Search over pressure for a chosen lattice parameter c of SiGeO4 (C2/m)

This entry records a search over pressure for SiGeO4 (C2/m). The target is a lattice parameter c of 8.682 Å, within 0.003 Å, and each run is a rigid-ion Morse calculation in LAMMPS 22 Jul 2025. The available runs cover 0, 1.5, 3 and 6 GPa and nothing in between.

The run at 0 GPa comes out at 8.702 Å.
At this point the value was too high, and it is known that pressure usually shortens the lattice parameters. Following that, I tried 1.5 GPa, which gave 8.683 Å.
This result meets the target within the tolerance, and two runs were enough.